## Screening crystals of space group P3m1 for a given value of minimum direct gap

The minimum direct gap of 14 crystals of space group P3m1 is calculated one by one with PBE+D3 in GPAW 26.7.0 until one comes within 0.060 eV of 0.694 eV. Structural relaxation had been done earlier, with PBE.

For every candidate, the mean atomic mass is known in advance. The values are as follows.

```json
[
  {"candidate": "Mg4TeSeS2", "mean atomic mass (u)": 45.99},
  {"candidate": "Al2GaInN4", "mean atomic mass (u)": 36.82},
  {"candidate": "ZnHgSnTe3", "mean atomic mass (u)": 127.91},
  {"candidate": "AlB3N4", "mean atomic mass (u)": 14.43},
  {"candidate": "Mg2Zn3CdO6", "mean atomic mass (u)": 37.76},
  {"candidate": "Ca2Zn2SeS3", "mean atomic mass (u)": 48.26},
  {"candidate": "Cd2TeSe", "mean atomic mass (u)": 107.85},
  {"candidate": "Zn2Be2SeS3", "mean atomic mass (u)": 40.49},
  {"candidate": "MgZnHgTe3", "mean atomic mass (u)": 112.18},
  {"candidate": "MgCd2TeSe2", "mean atomic mass (u)": 89.11},
  {"candidate": "ZnHgPbTe3", "mean atomic mass (u)": 142.66},
  {"candidate": "MgZnCdTe3", "mean atomic mass (u)": 97.48},
  {"candidate": "AlGa5P6", "mean atomic mass (u)": 46.79},
  {"candidate": "MgZnSe2", "mean atomic mass (u)": 61.91}
]
```

Since earlier results for crystals of space group P3m1 show that those with a higher mean atomic mass mostly have a smaller minimum direct gap, the mean atomic mass of each candidate offered a guide to where its minimum direct gap would lie.

The first candidate is Ca2Zn2SeS3, and its minimum direct gap comes out as 1.572 eV.

With the value too high, a candidate with a higher mean atomic mass follows. MgCd2TeSe2, whose mean atomic mass is 89.11 u, gives 0.690 eV.

The search ends here, as this crystal is the one that was looked for.